**Search for a target density in a set of crystals that contain sulfur**

Among 10 crystals that contain sulfur, a crystal with a density of 5.465 g/cm³, within 0.050 g/cm³, is sought. The candidates are calculated individually with PET-MAD-S 1.6 in UPET 0.3.1.

The candidates and their mean atomic mass, which is already known, are given below.

```
candidate,mean atomic mass (u)
ZrHfSi2S8 (P422),48.53
Rb2Pd3S4 (Fddd),68.72
AlPb2PS6 (Fm-3m),66.47
Mo6SnS8 (R-3),63.39
MgZnPbS3 (P3m1),65.51
CaHfSb2S2 (P4mm),87.70
Ga2Cu2TeS3 (C2),61.29
GaCuSeS (Pmm2),61.08
La2SnS2N2 (P-6m2),69.81
Li2Ga2Se3S (Cm),52.79
```

For crystals that contain sulfur, previous results indicate that the density is mostly higher where the mean atomic mass is higher. The choice of candidates is guided accordingly.

La2SnS2N2 is calculated first. Its density is 5.665 g/cm³.

Since the value exceeds the target, the next candidate has a lower mean atomic mass. This is AlPb2PS6 (66.47 u), which yields 5.454 g/cm³.

This crystal therefore meets the requirement, and the search concludes after two runs.